So here's the problem: of 13 crystals that contain tin, which one has a band gap of 1.035 eV, to within 0.100 eV? We'll compute the band gap one candidate at a time, with LDA in Quantum ESPRESSO 7.5. One thing to keep in mind: the structures were relaxed beforehand with a different method, PBE.

Here's the mean atomic mass of each candidate, known before we start.

\begin{tabular}{lrr}
\hline
candidate & structure & mean atomic mass (u) \\
\hline
SnO2 & R32 & 50.24 \\
Y2GeSnO7 & Cm & 43.74 \\
HfSi2SnO8 & Cm & 40.11 \\
GeSnO4 & P2\_1/c & 42.56 \\
Cu3Ag3Sn2 & Pm & 93.96 \\
SnO2 & P6\_222 & 50.24 \\
In3CuSn & Cm & 105.34 \\
SnS2 & Fd-3m & 60.94 \\
NiCuAg2Au4Sn4 & C2/m & 133.39 \\
Cu3Ag2PdSn2 & Pm & 93.78 \\
HfGe2SnO8 & Cm & 47.54 \\
Si2GeSnO8 & Pmmm & 31.29 \\
SnF2 & P4\_12\_12 & 52.24 \\
\hline
\end{tabular}

Earlier results for crystals that contain tin show that those with a higher mean atomic mass mostly have a smaller band gap. That gives us a way to choose the next candidate. So we try Cu3Ag3Sn2 first, and the band gap is 0.000 eV. Since that's too low, we look for a lower mean atomic mass. For SnS2 the mean atomic mass is 60.94 u, and the result is 0.992 eV. This is close enough to the target of 1.035 eV, so the search can stop with this crystal.